### The elastic constant C13 of crystals that contain magnesium and the search for a target value

Among 15 crystals that contain magnesium, we look for one whose elastic constant C13 comes to 50.9 GPa, with a tolerance of 2.0 GPa. We compute the elastic constant C13 candidate by candidate, using PBEsol in the unnamed code.

From earlier calculations, I already know the mean nearest-neighbour distance of every candidate:

```
candidate   structure  mean nearest-neighbour distance (Å)
Mg2GeO4         I-42d                                1.826
MgAg2SiSe4      I-42m                                2.410
SrMgO2         P4/mmm                                2.389
Mg2Ni3B          R-3m                                2.309
MgCuP        P6_3/mmc                                2.446
MgZn2CdS4        P3m1                                2.362
Mg2Pd3O8       P6_3mc                                1.981
MgSn2P2          R-3m                                2.675
Mg2SnS3         P-3m1                                2.659
MgTe        NiAs type                                2.954
MgTe              R3m                                2.787
MgGaInSe4         R3m                                2.530
Mg6Se5S            R3                                2.520
CaMgBiF        P4/nmm                                2.662
Mg2InCuS4       I-42m                                2.356
```

The choice follows a trend from earlier results. In crystals that contain magnesium, the elastic constant C13 is mostly lower when the mean nearest-neighbour distance is larger. We start with MgGaInSe4, whose elastic constant C13 comes out at 29.6 GPa. To raise the result, we look for a crystal with a smaller mean nearest-neighbour distance. Mg2Ni3B, at 2.309 Å, gives 84.1 GPa. A straight line through the last two results places the target at a mean nearest-neighbour distance of about 2.444 Å. Of the remaining candidates, MgCuP comes closest (2.446 Å), and it gives 44.6 GPa. We fit a straight line to the last two results and obtain a mean nearest-neighbour distance of about 2.424 Å for the target. The closest remaining candidate, MgAg2SiSe4 with 2.410 Å, gives 49.7 GPa. This matches 50.9 GPa within the tolerance, so the search ends here after four runs.